Transverse speed of sound across crystals that contain molybdenum and the search for a target value

We want to find, among 11 crystals that contain molybdenum, one with a transverse speed of sound of 2.612 km/s, give or take 0.030 km/s. I calculate the transverse speed of sound with EAM in LAMMPS 22 Jul 2025 for one candidate after the other.

From earlier calculations, the volume per atom of each candidate is already known. Here they are:

| candidate | volume per atom (Å³) |
|---|---|
| AlW2Mo3 (Pm) | 16.214 |
| TaW4Mo3 (Cmmm) | 16.029 |
| PtMo3 (Pm-3n) | 16.035 |
| TiTa4Mo5 (P4/mmm) | 16.645 |
| TaW4Mo3 (Pm) | 16.792 |
| Ta2W2Mo (Fmm2) | 16.582 |
| Ta5Mo3 (P4/mmm) | 17.039 |
| TaW2Mo (P2/m) | 16.279 |
| W4Mo3 (Fmmm) | 15.843 |
| Ta2Mo (CdI2 type) | 17.127 |
| FeMo3 (Fm-3m) | 14.666 |

For crystals that contain molybdenum, earlier results suggest that the volume per atom and the transverse speed of sound mostly move in opposite directions: a larger volume per atom tends to mean a lower transverse speed of sound. I chose the candidates with this in mind. The first calculation, for FeMo3, gave 3.284 km/s. Since the result is above the target, I moved to a larger volume per atom and took TaW2Mo (16.279 Å³), which gave 2.733 km/s. A straight line through the last two results puts the target at a volume per atom of about 16.633 Å³. Of the candidates left, TiTa4Mo5 comes nearest, at 16.645 Å³, and it gave 2.630 km/s. Since that is close enough to 2.612 km/s, this crystal is the one the search was meant to find, and the search ends after three runs.